The aim is to find the biaxial strain in the (111) plane for which CdS (zinc blende) has a mean nearest-neighbour distance of 2.5311 Å, with a tolerance of 0.0006 Å. Each run is a calculation with PBEsol in VASP 6.6.1. Results can be looked up for the settings 0, +1, +2 and +3 %, but not for any intermediate setting.

The first run, at 0 %, gives 2.5257 Å. The value so far is too low. Since stretching a crystal usually moves its atoms apart, the next run moves to +2 %, which gives 2.5349 Å.

The last two runs, joined by a straight line, point to about +1.2 %. The nearest available setting is +1 %. It gives 2.5308 Å. Since this is within the tolerance, the search is complete.